Search for the pressure that brings the isotopically pure lattice thermal conductivity at 300 K of KF (rock salt) to 16 W/(m K), within 1 W/(m K), using PBEsol calculations in GPAW. The available settings are 0, 3, 6 and 9 GPa. No runs are possible between or beyond them.

First run at 3 GPa: 9 W/(m K).

The value is too low, but a single run gives no direction. Tried 9 GPa next and got 16 W/(m K).

This is close enough to 16 W/(m K), so the search ends here, after two runs.